### Finding the biaxial strain in the (100) plane that gives Sr2HfO4 (I4/mmm) a chosen density

The biaxial strain in the (100) plane is varied until the density of Sr2HfO4 (I4/mmm), calculated with MACE-MPA-0 in MACE 0.3.16, lies within 0.020 g/cm³ of 6.541 g/cm³. The choice is limited to -1.6, -0.8, 0, +0.8 and +1.6 %, since runs are possible only there.

The first run, at 0 %, gives 6.384 g/cm³. −0.8 % comes next and gives 6.462 g/cm³. It was chosen because the value so far is too low and stretching a crystal usually lowers its density. By a straight line through the last two points the target lies at about −1.61 %. The run at −1.6 %, nearest to it, gives 6.540 g/cm³. The result is within the tolerance, and no further run is needed.

The table below lists all runs in the order in which they were made.

```
strain (%),density (g/cm³)
0,6.384
-0.8,6.462
-1.6,6.540
```